At which strain along [1-100] under uniaxial stress does MoS2 (P6_3/mmc) have a mean nearest-neighbour distance of 2.3978 Å, within 0.0010 Å? The calculations below, done with PET-OMat-S+D3(BJ) in UPET, answer this. The setup allows runs at -3, -2, -1 and 0 % and at no other settings.

Run one, at −2 %: 2.3820 Å. The value so far is too low. Since stretching a crystal usually moves its atoms apart, the next run was −1 %, which gave 2.3897 Å. The last two runs give a linear estimate of about +0.1 %. The next run is at 0 %, the nearest setting, and gives 2.3973 Å. That is within the tolerance of the target, so the search ends here.

Here are the runs, in the order in which they were made:

```json
[
  {"strain (%)": -2, "mean nearest-neighbour distance (Å)": 2.3820},
  {"strain (%)": -1, "mean nearest-neighbour distance (Å)": 2.3897},
  {"strain (%)": 0, "mean nearest-neighbour distance (Å)": 2.3973}
]
```